The aim is to find the pressure at which the maximum atomic spin moment of CaHfFe2O6 (R32) reaches 2.57 μB, within 0.01 μB. Calculations with PBE in SIESTA 5.4.2 are used to answer this. The crystal structures were relaxed beforehand with PBEsol. Calculations are available only at 0, 1.5, 3 and 6 GPa, so the question can be answered only for these settings.

For the first run, at 6 GPa, the value obtained is 2.18 μB. Because the opening run at the extreme end of the range already produced a value below the target, the search could move in one direction only. At 3 GPa the result was 2.55 μB. The direction of the last step was correct, but the target was not reached. Continuing to 1.5 GPa gives 2.57 μB. That value is acceptable, and the search is complete.